Task: find the pressure at which Pb2CBr2O3 (P4/mbm) has a lattice parameter c of 8.8934 Å, give or take 0.0200 Å. Each run uses PET-MAD-S 1.6 in UPET. Only a fixed set of settings is allowed: 0, 2.5, 5 and 7.5 GPa.

A first calculation at 2.5 GPa gives 9.0144 Å. The result so far is too high. Physics gives a guide here: pressure usually shortens the lattice parameters. Following it, we choose 7.5 GPa and obtain 8.7957 Å.

A straight line through the last two runs reaches the target at about 5.3 GPa. The nearest setting available is 5 GPa. It gives 8.8905 Å. That lies within the tolerance. The search is complete after three runs.

The runs above are summarised in the table that follows, in the order in which they were made.

| pressure (GPa) | c (Å) |
|---|---|
| 2.5 | 9.0144 |
| 7.5 | 8.7957 |
| 5 | 8.8905 |